### Finding the biaxial strain in the (100) plane that gives GeS (Pnma) the wanted minimum direct gap

The question here is at which biaxial strain in the (100) plane the minimum direct gap of GeS (Pnma) reaches 0.961 eV, within 0.040 eV. Calculations with revPBE in GPAW 26.7.0 are used to answer it. The crystal structures had been relaxed with rev-vdW-DF2 before these calculations were run. Calculations can be run only at the following settings: -2.4, -1.2, 0, +1.2 and +2.4 %.

Starting at 0 %, the calculation gives 1.194 eV. This is too high, and one run alone does not show which way to go, so a second run is made at +2.4 %. It gives 1.520 eV.

Drawing a straight line through the last two results gives about −1.7 % for the target. The closest setting that can be run is −1.2 %. It gives 0.981 eV. That is within the accepted range of the target, so the search finishes here.